Screening sheets that contain molybdenum for a target minimum direct gap

The question is which of 14 sheets that contain molybdenum reaches a minimum direct gap of 1.550 eV within 0.050 eV. Calculations with LDA in CP2K address one candidate at a time. For each candidate, the mean nearest-neighbour distance is already available from earlier calculations. Values are listed below.

| candidate | form | mean nearest-neighbour distance (Å) |
|---|---|---|
| Mo2TeSe3 | single layer | 2.5402 |
| MoAsF | single layer | 2.2795 |
| CrMoO6 | single layer | 1.6982 |
| MoTe2 | turned 180°, Te over a hollow | 2.7073 |
| MoSe2 | 5 layers | 2.5103 |
| Mo4Te2SeS5 | 2 layers | 2.4443 |
| MoAsBr | single layer | 2.5567 |
| Mo3SeS5 | single layer | 2.3983 |
| Mo3Se2S4 | 2 layers | 2.4101 |
| Mo2SeS3 | single layer | 2.4033 |
| MoO3 | single layer | 1.7679 |
| Mo2Te3Se | 2 layers | 2.6108 |
| MoS2 | turned 180°, S over a hollow | 2.3855 |
| CdMoSeO6 | single layer | 1.8128 |

Earlier results for sheets that contain molybdenum show that those with a larger mean nearest-neighbour distance mostly have a smaller minimum direct gap. This guides the choice of candidates.

1. Starting with MoAsBr, the calculation gives 0.699 eV.
2. Below target. MoAsF, whose mean nearest-neighbour distance is smaller at 2.2795 Å, gives 1.584 eV.

This is the crystal that was sought. The search ends.